Using PBE+D3(BJ) in the unnamed code, I look for the biaxial strain in the (100) plane at which Sn4Se5S3 (Cm) reaches a volume per atom of 24.593 Å³, within 0.040 Å³. The settings I can compute are limited to -2, -1, 0, +1 and +2 %.

At 0 %, the result is 24.506 Å³. So far the result is too low. Because stretching a crystal usually gives it more volume, the next run used +2 %. It gives 24.905 Å³.

With the target between the values at 0 % and +2 %, I choose +1 % next. The result is 24.722 Å³. Outcome: no suitable setting. 0 % and +1 % are neighbouring settings whose results enclose 24.593 Å³, but each misses the tolerance. Best of the two is 0 % (24.506 Å³). By linear interpolation the target would be met at about +0.4 %.

I summarise all of these runs in the following table, in the order made.

| strain (%) | volume per atom (Å³) |
|---|---|
| 0 | 24.506 |
| 2 | 24.905 |
| 1 | 24.722 |